The maximum zone-centre phonon frequency without LO shift of crystals of space group R3m: a screening for a specified value

From a set of 12 crystals of space group R3m, a crystal with a maximum zone-centre phonon frequency without LO shift of 1015.8 cm⁻¹, within 30.0 cm⁻¹, is to be found. For this, LDA calculations in SIESTA are carried out on one candidate after another. For all candidates, the mean atomic mass is available beforehand, as listed below.

```
candidate  mean atomic mass (u)
GaInBiSb                 128.82
MgPbSe2                   97.36
Al2TeSe                   65.13
Zn2SbBr                   83.11
ZnSiN2                    30.37
InGaZnO4                  44.85
InS                       73.44
Sb2TeSe2                 105.81
TlBAsP                    80.27
MgSnSeC                   58.50
MgSiSeC                   35.84
AuBiPI                   140.96
```

Earlier results for crystals of space group R3m show that those with a higher mean atomic mass mostly have a lower maximum zone-centre phonon frequency without LO shift. This guides the choice of candidates.

1. The first calculation concerns GaInBiSb. Its maximum zone-centre phonon frequency without LO shift comes out at 197.1 cm⁻¹.
2. Because the result lies below the target, the choice falls on a crystal with a lower mean atomic mass, namely MgSiSeC (35.84 u). The calculated value is 1004.3 cm⁻¹.

This satisfies the tolerance, so the crystal is the one sought. The search required two runs in total.